Among 14 crystals that contain gallium, which one has a maximum zone-centre phonon frequency without LO shift of 317 cm⁻¹, within 20 cm⁻¹? To answer this, we calculate the maximum zone-centre phonon frequency without LO shift with PBEsol in VASP, one candidate after another.

Earlier calculations give the bulk modulus for every candidate. The following table lists them.

| candidate | bulk modulus (GPa) |
|---|---|
| AlGa3Sb2As2 (P-4m2) | 59.13 |
| GaTlSb2 (P4/mmm) | 49.67 |
| ScAlGaN3 (I4mm) | 222.95 |
| LiGaC (P6_3/mmc) | 79.26 |
| AlGa2N3 (P3m1) | 192.94 |
| Al2Ga3Sb4As (Cm) | 55.66 |
| Ga4SbAs2P (R3m) | 65.94 |
| Mg2GaIn3O8 (R-3m) | 147.53 |
| Ga3InCd2O8 (R-3m) | 160.46 |
| GaP (WC type) | 85.35 |
| Ga3InP4 (P-4m2) | 79.62 |
| Al2GaP2N (I-4m2) | 108.44 |
| GaBN2 (P3m1) | 245.38 |
| Ga5As3P2 (Cm) | 75.30 |

We draw on earlier results for crystals that contain gallium. In these, a higher bulk modulus usually comes with a higher maximum zone-centre phonon frequency without LO shift. The search is guided accordingly.

1. A first calculation, for Mg2GaIn3O8, gives a maximum zone-centre phonon frequency without LO shift of 609 cm⁻¹.
2. This is too high. The next candidate should have a lower bulk modulus. We take Ga4SbAs2P, with a bulk modulus of 65.94 GPa. It gives 351 cm⁻¹.
3. A straight line through the two latest results suggests a bulk modulus of about 55.19 GPa. Since Al2Ga3Sb4As lies nearest, at 55.66 GPa, it is calculated next. The value is 321 cm⁻¹.

With this result the target is met. The search ends here.